Finding the strain along [100] under uniaxial stress that gives Si2Ge (C2/m) the wanted density

Using SevenNet-l3i5 in SevenNet, I search for the strain along [100] under uniaxial stress at which the density of Si2Ge (C2/m) equals 3.35 g/cm³, within 0.01 g/cm³. I can only run the calculation at the following settings: -3, -1.5, 0, +1.5 and +3 %.

A run at 0 % comes first, and it yields 3.32 g/cm³.

My result is too low at this point. Since stretching a crystal usually lowers its density, the next setting should be -1.5 %. It gives 3.35 g/cm³. With this I have reached 3.35 g/cm³ within the tolerance, after two runs in all.